Biaxial strain in the (100) plane needed to reach a target minimum direct gap in SiGeO4 (Cc)

We look for the biaxial strain in the (100) plane at which the minimum direct gap of SiGeO4 (Cc) equals 4.34 eV, allowing a tolerance of 0.01 eV. The answer comes from calculations with PBEsol in GPAW 26.7.0. Calculations are available only at the following settings: -1, 0, +1 and +2 %.

The first run, at 0 %, gives 4.40 eV.

The value is above the target. One run alone does not show the direction, so we try +2 % next and obtain 4.34 eV. That result is close enough to the target of 4.34 eV, and no further runs are needed.